Tuning the volume per atom of NaF (rock salt) by varying the biaxial strain in the (111) plane

Which biaxial strain in the (111) plane brings the volume per atom of NaF (rock salt) to 12.269 Å³ within 0.020 Å³? PBEsol runs in VASP 6.6.1 decide it. Settings other than -0.75, 0, +0.75 and +1.5 % cannot be run.

The first setting, 0 %, gives 12.398 Å³. So far the value is too high. It is known that stretching a crystal usually gives it more volume, so the next run uses −0.75 % and gives 12.283 Å³. That meets the target of 12.269 Å³ within tolerance after two runs. Search complete.